My goal was a density of 5.448 g/cm³ for Ga7InSe8 (P3m1), within 0.020 g/cm³, by adjusting the biaxial strain in the (0001) plane. I did the calculations in GPAW at the PBE+D3(BJ) level. Of all the settings, only -4.5, -3, -1.5 and 0 % are open to me for runs.

The first calculation was at -3 %. It came out at 5.322 g/cm³.

The value so far was too low. Since stretching a crystal usually lowers its density, I knew which side to go to, and the next run at -4.5 % gave 5.443 g/cm³.

Close enough to the target, so I stopped here.